Calculations with PBE, performed in VASP for one candidate at a time, are used to find which of 10 crystals of space group P3m1 that contain carbon has a formation energy of 0.429 eV/atom to within 0.030 eV/atom. The candidates and their volume per atom, as known from earlier calculations, are given in the table below.

| candidate | volume per atom (Å³) |
|---|---|
| Si3Sn4C | 25.0 |
| HfMo2SiC2 | 13.1 |
| ZrSi4Ge2C3 | 14.4 |
| NbGaC2 | 13.8 |
| SrGeCO | 19.8 |
| Ti4WMo3C4N4 | 10.3 |
| Ge4PbC3 | 16.8 |
| TaCrMoC3 | 10.2 |
| ZrSi7C8 | 11.2 |
| NbWC | 13.3 |

Earlier results for crystals of space group P3m1 that contain carbon show that those with a larger volume per atom mostly have a higher formation energy. This guides the choice of candidates.

The first candidate is NbGaC2, with a calculated formation energy of 0.361 eV/atom.

As the result falls short of the target, the next candidate should have a larger volume per atom. ZrSi4Ge2C3, at 14.4 Å³, is chosen and yields 0.048 eV/atom.

Contrary to expectation, the result for ZrSi4Ge2C3 moves away from the target. Since the volume per atom does not account for everything, the search is continued. As the result falls short of the target, the next candidate should have a larger volume per atom. SrGeCO, at 19.8 Å³, is chosen and yields 0.109 eV/atom.

The value is below the target. A larger volume per atom is therefore sought, and Si3Sn4C (25.0 Å³) is calculated next, giving 0.446 eV/atom.

This crystal therefore meets the target of 0.429 eV/atom, and the search concludes after four runs.